This section looks among 9 crystals that contain silver for one whose bulk modulus lies within 4 GPa of 121 GPa. Each candidate was calculated in turn with PBEsol in the unnamed plane-wave code.

The formation energy of each candidate is known from earlier calculations and is listed in the following table.

```
candidate           formation energy (eV/atom)
CoCuAgMo (F-43m)                          0.41
Zn2AlAgS2O2 (Fmm2)                       -1.15
Cs4Ag3AuO4 (Fmm2)                        -0.81
AlAgSiS4 (I-4)                           -0.73
CsKAg4IBrCl4 (Pm)                        -0.94
Li3Ag3Sn2 (Pmm2)                         -0.29
Na2Ag7P3 (C2/m)                           0.10
Cs2AgAuO2 (Fmmm)                         -0.83
Cs4AgAu3O4 (Fmm2)                        -0.84
```

For crystals that contain silver, earlier results indicate that the bulk modulus is mostly higher where the formation energy is higher. I chose the candidates accordingly.

I began with CsKAg4IBrCl4, which gave 10 GPa. As the result was below the target, the next candidate needed a higher formation energy. Na2Ag7P3, with 0.10 eV/atom, gave 27 GPa. With the result too low, a higher formation energy was called for, and CoCuAgMo (0.41 eV/atom) came next, giving 204 GPa. The results and the search rule place the wanted crystal at a formation energy between 0.10 eV/atom and 0.41 eV/atom. Because no untried candidate lies in that range, the search ends here after three runs. Of the crystals computed, CoCuAgMo came nearest, at 204 GPa.